The objective was an electron affinity of 1.3 eV, within 0.1 eV, from one of 8 films with (001) faces. Candidates were calculated one after another in VASP 6.6.1 with SCAN. All calculations used structures previously relaxed at the PBEsol level. From earlier calculations, the band gap was available for every candidate:

\begin{tabular}{lrrr}
\hline
candidate & crystal structure & film & band gap (eV) \\
\hline
Sn3Se2O4(001) & – & 8 Å, Se at the surface & 0.9 \\
NaCl(001) & rock salt & 5.6 Å & 5.9 \\
LaY2N3(001) & – & 15 Å, La at the surface & 0.5 \\
MgO(001) & rock salt & 10.5 Å & 4.2 \\
PbTe(001) & rock salt & 9.7 Å & 0.9 \\
LiBr(001) & rock salt & 13.5 Å & 5.8 \\
Sc3Al2N5(001) & Immm & 22.8 Å & 0.9 \\
PbSe(001) & rock salt & 9.2 Å & 0.9 \\
\hline
\end{tabular}

For films with (001) faces, earlier results indicated that the electron affinity was mostly smaller where the band gap was larger. The search made use of this.

LaY2N3(001) was calculated first. Its electron affinity came out at 1.5 eV. To bring the value down, a larger band gap was needed. Sn3Se2O4(001), at 0.9 eV, was calculated and returned 5.3 eV. The result for Sn3Se2O4(001) moved away from the target, contrary to the rule of thumb, so the band gap was not all that counted. The search continued. Since the value exceeded the target, NaCl(001) was chosen for its larger band gap of 5.9 eV. The result was 1.3 eV. This crystal satisfied the criterion, and the search was closed.